**A search among crystals that contain oxygen for a chosen maximum atomic orbital moment**

In this section I look among 10 crystals that contain oxygen for one whose maximum atomic orbital moment is 0.026 μB, to within 0.002 μB. Each candidate was calculated in turn with r2SCAN+SOC, using VASP 6.6.1. Before these calculations, I relaxed the structures with a different method, r2SCAN. I begin with the maximum atomic spin moment of the candidates, known from earlier calculations and given in the table below.

| candidate | structure | max. spin moment of an atom (μB) |
|---|---|---|
| LaTiAl2O6 | P4/mmm | 1.03 |
| Sr2LuFeO6 | Fm-3m | 2.57 |
| Sr2VO4 | I4/mmm | 0.99 |
| TiGaO3 | R3c | 0.89 |
| NiO | CsCl type | 1.48 |
| Ba2TaFeO6 | P4/mmm | 3.98 |
| Sr2YFeO6 | Fm-3m | 2.57 |
| ZnCuO2 | P4/nmm | 0.61 |
| BaFe2SnO6 | P4/mmm | 3.40 |
| CaMnO2 | P4/mmm | 4.55 |

To choose among the candidates, I rely on a trend seen in earlier results for crystals that contain oxygen: where the maximum atomic spin moment is larger, the maximum atomic orbital moment is mostly smaller.

A first calculation, for ZnCuO2, gives 0.041 μB. This is too high, so I turned to a crystal with a larger maximum atomic spin moment: LaTiAl2O6, whose maximum atomic spin moment is 1.03 μB. It gives 0.020 μB. A straight line through the last two results puts the target at a maximum atomic spin moment of about 0.91 μB. Of the remaining candidates, TiGaO3 comes nearest, at 0.89 μB, and it gives 0.032 μB. Too high. The next choice is therefore Sr2VO4, with a larger maximum atomic spin moment of 0.99 μB. Its result is 0.025 μB. With this, I have found the crystal sought. The search took four runs.